The question is at which pressure the lattice parameter c of SrGeO3 (R32) reaches 13.7574 Å, within 0.0400 Å. Calculations with MACE-MPA-0 in MACE answer it. Calculations are available only at 0, 5, 10, 15 and 20 GPa, so the answer must be chosen from these settings.

At 20 GPa, the starting point, the result is 12.9982 Å.
Because pressure usually shortens the lattice parameters, a value that is too low calls for a move to 15 GPa. That setting gives 13.1706 Å.
A straight line through the two latest results gives about -2.0 GPa for the target. The nearest available setting, 0 GPa, yields 13.7393 Å.
The result is within the tolerance, which ends the search after three runs.